The aim is to find, among 10 crystals of space group Cmm2, one with a density of 6.039 g/cm³, within 0.200 g/cm³. Candidates are calculated one by one with PBEsol in VASP. Known mean atomic masses of the candidates:

```
candidate	mean atomic mass (u)
Mg3Zn2BeCd2S8	43
Hf2TiNbSe8	94
Ba2SrTi3O9	43
TiTaMo2	105
MgCd3Se2S2	73
GaB3Sb2P2	51
Ti2TaVSe8	80
V2WO8	38
MnFe2PdB2	49
HfTiTa2O8	60
```

Earlier results for crystals of space group Cmm2 show that a higher mean atomic mass mostly goes with a higher density. This guides the choice. For Mg3Zn2BeCd2S8, the first candidate, the density comes out as 3.436 g/cm³. The value falls short of the target, which points to a higher mean atomic mass. MgCd3Se2S2, with 73 u, gives 4.679 g/cm³. Below the target. Next is Hf2TiNbSe8, whose mean atomic mass is higher at 94 u, giving 6.559 g/cm³. By a linear estimate from the last two results, the target lies near a mean atomic mass of 88 u. The closest candidate left is Ti2TaVSe8 (80 u), which yields 6.124 g/cm³. The search ends here. This crystal meets the target of 6.039 g/cm³.